The aim is to find which of 9 crystals of space group P2/m has a formation energy of -2.6454 eV/atom, within 0.1000 eV/atom. The formation energy is calculated for one candidate at a time with PBEsol in GPAW 26.7.0.

The table below lists the mean nearest-neighbour distance of every candidate, taken from earlier calculations.

```
candidate   mean nearest-neighbour distance (Å)
Cu3PtSn4                                   2.62
W3Mo                                       2.72
NbW3Si8                                    2.62
Zr3SiO8                                    1.95
ZrHf2N2                                    2.26
BaCaMg4As4                                 2.76
In2NiAg                                    2.65
VCuBr2F                                    2.30
Hf2GeSnO8                                  2.00
```

Among crystals of space group P2/m, a larger mean nearest-neighbour distance has mostly come with a higher formation energy in earlier results. The search used this to decide which candidate to try. We start with In2NiAg, which gives a formation energy of -0.1007 eV/atom. The value lies above the target. The next candidate, Hf2GeSnO8, has a smaller mean nearest-neighbour distance of 2.00 Å and gives -2.5898 eV/atom. This is within the tolerance, and the search ended after two runs with this crystal.